I looked for the biaxial strain in the (001) plane at which MnCoNiPt (Pmmm) has a volume per atom of 13.23 Å³, allowing 0.03 Å³ either way, using PBE in VASP 6.6.1. Runs are possible only at the following settings: 0, +1.5, +3 and +4.5 %.

The calculation at 0 %, the first of the series, gave 12.68 Å³. With the result too low, I relied on the fact that stretching a crystal usually gives it more volume. That points towards +3 %, which gave 13.07 Å³. Drawing a straight line through the last two results, one arrives at about +4.2 %. The closest setting available is +4.5 %, and it gave 13.23 Å³. With this result the target is met within the tolerance, after three runs.